Target: a mean nearest-neighbour distance of 2.56 Å, within 0.04 Å. Candidates: 15 crystals that contain aluminium. Method: LDA in VASP 6.6.1, one candidate per run.

For each candidate, the known mean atomic mass is given below.

```
candidate,mean atomic mass (u)
Al3Ga2As5 (R3m),59.50
AlInSbN (R3m),69.39
Sc2AlP3 (P-6m2),34.97
AlInSbP (R3m),73.63
ScAlGaN3 (Imm2),30.61
InAlN2 (P3m1),42.45
Al2PdSi2 (P-3m1),43.31
TaAlCoAg (F-43m),93.68
YAlPt (P-62m),103.66
AlAgC2O6 (R-3),25.49
AlB2PN2 (P-6m2),17.93
Al3InSb4 (Pmm2),85.35
Y3Al5N8 (Cmm2),32.11
NbCr2Al2MoC2 (P3m1),46.35
LuAl2BiO6 (P4/mmm),53.39
```

Earlier results for crystals that contain aluminium show that a higher mean atomic mass mostly goes with a larger mean nearest-neighbour distance. This guides the choice.

For Al3Ga2As5, the first candidate, the mean nearest-neighbour distance is 2.44 Å. Below the target, the search moves to a higher mean atomic mass and takes AlInSbN (69.39 u). This gives 2.14 Å. AlInSbN breaks the rule of thumb. Its result lies further from the target. Other factors besides mean atomic mass matter. The search continues. Since the value is too low, we try TaAlCoAg. Its mean atomic mass of 93.68 u is higher. The result is 2.65 Å. A straight line through the last two results puts the target at a mean atomic mass of about 89.39 u. Of the remaining candidates, Al3InSb4 comes nearest, at 85.35 u. It gives 2.67 Å. The value for Al3InSb4 moved away from the target. Thus mean atomic mass is not the only factor. We go on. Since the value is too high, we try AlInSbP. Its mean atomic mass of 73.63 u is lower. The result is 2.54 Å. This is the crystal sought. In total, five runs were made.